The task is to find, among 10 films that contain niobium, a crystal with a density of states near the Fermi level of 0.79 states/eV per atom within 0.02 states/eV per atom. We use r2SCAN in the unnamed code and treat the candidates one by one. Previous calculations provide the mean nearest-neighbour distance of all candidates, and the following table summarizes them.

```
candidate	crystal structure	film	mean nearest-neighbour distance (Å)
NbWSi(001)	–	10 Å, Si at the surface	2.611
ScNbB2(100)	Pmn2_1	9.5 Å	2.069
TiTaNbC3(11-20)	P3m1	4.6 Å	2.136
Nb8In(100)	I4/mmm	19.7 Å	2.793
NbMo(010)	Cmmm	4.6 Å	2.592
Ta4Nb2SiC5(100)	–	10 Å, Nb at the surface	2.160
TiNbAlC(11-20)	P-6m2	6.1 Å	2.220
TaNb2CN2(010)	Imm2	6.6 Å	2.134
Nb2CN(11-20)	R-3m	4.7 Å	2.141
Nb2Ni(100)	I4/mcm	6.2 Å	2.513
```

Within films that contain niobium, a crystal with a larger mean nearest-neighbour distance mostly also has a higher density of states near the Fermi level, according to earlier results. The choice of the next candidate rests on this.

We begin with TaNb2CN2(010), which gives 0.49 states/eV per atom. We are below the target and move to Nb2Ni(100), whose mean nearest-neighbour distance of 2.513 Å is larger. This gives 1.34 states/eV per atom. The last two results, joined by a straight line, point to a mean nearest-neighbour distance of about 2.268 Å. Of the candidates left, TiNbAlC(11-20) (2.220 Å) comes closest, and its calculation returns 0.61 states/eV per atom. After three runs, the search ends without a match. The results so far, together with the rule that guides the search, place the wanted crystal at a mean nearest-neighbour distance between 2.220 Å and 2.513 Å, but none of the untried candidates falls in that range. The closest result belongs to TiNbAlC(11-20), at 0.61 states/eV per atom.